At which biaxial strain in the (001) plane does the minimum direct gap of HfNiSn (half-Heusler) come to 1.00 eV, within 0.01 eV? This was determined from PBEsol calculations in Quantum ESPRESSO. Apart from 0, +1.2, +2.4 and +3.6 %, no settings are accessible to the runs.

Starting at 0 %, the result is 1.11 eV. The first run was made at an extreme of the available settings, and its result was too high. Only settings on one side therefore remain, so +2.4 % was tried next. This gave 1.00 eV. This falls within the tolerance, so the search is complete after two runs.